I want the biaxial strain in the (0001) plane at which the volume per atom of Ca2MgZn3O6 (R3) reaches 13.725 Å³, within 0.030 Å³. I calculate it with PBE in GPAW. I can only run the calculation at -3, -2, -1 and 0 %.

I start at 0 %. It gives 13.947 Å³. The value so far is too high. Since stretching a crystal usually gives it more volume, I moved to -2 %, which gave 13.655 Å³. The results at -2 % and 0 % bracket the target. At -1 %, between them, I get 13.806 Å³. The results for -2 % and -1 % lie on either side of 13.725 Å³, and these two settings are neighbours. Both are outside the tolerance, so the search stops here. -2 % comes closest, with 13.655 Å³. A linear estimate gives -1.5 % for the target.